The question is which pressure gives ZnCdSeS (P3m1) a volume per atom of 23.351 Å³, within 0.090 Å³. It was answered by calculations with PBEsol in GPAW. Bear in mind that we can only look at 0, 2, 4 and 6 GPa, since those are the settings for which runs can be done here.

The search begins at 4 GPa, which gives 22.046 Å³. The value so far is too low. Since pressure lowers the volume per atom, the next setting to try is 0 GPa, which gives 23.371 Å³. That is close enough to the target of 23.351 Å³, and the search ends. By interpolation between the runs, the value would equal 23.351 Å³ at roughly 0.06 GPa.